**Setting the mean nearest-neighbour distance of AlGa2P3 (P3m1) through the biaxial strain in the (0001) plane**

The task is set for AlGa2P3 (P3m1). At which biaxial strain in the (0001) plane does its mean nearest-neighbour distance come to 2.3555 Å, within 0.0010 Å? Calculations with PBE+D4 in VASP 6.6.1 are used to answer this. Calculations can be carried out at -1.2, 0, +1.2 and +2.4 %, and at no other settings.

First, 0 % is tried. It gives 2.3536 Å.

The present value is too low. The side to search is set by a known relation: stretching a crystal usually moves its atoms apart. Accordingly +2.4 % is used. It yields 2.3610 Å.

One result at 0 % and one at +2.4 % enclose the target. So the next run is made at +1.2 %, giving 2.3587 Å.

Between 0 % and +1.2 %, no further settings are available. The target of 2.3555 Å falls between their results, but neither is within the tolerance. The closer value, 2.3536 Å, is given by 0 %. By a straight line between the two results, the target would be reached at about +0.4 %.